I searched for the pressure that gives Ni3Cu (Cu3Au type) a lattice parameter a of 3.4852 Å, accepting a deviation of 0.0020 Å. All runs used r2SCAN with the unnamed plane-wave code. Calculations can only be run at the following settings: 0, 2, 4, 6 and 8 GPa.

At 6 GPa, the calculation gives 3.4653 Å. Because pressure usually shortens the lattice parameters, and the current value is too low, the appropriate next step is 4 GPa. The run there gives 3.4753 Å.

A straight line through the last two runs reaches the target at about 2.0 GPa. The nearest available setting is 2 GPa, which gave 3.4858 Å. This agrees with 3.4852 Å within the tolerance, so no further runs are needed.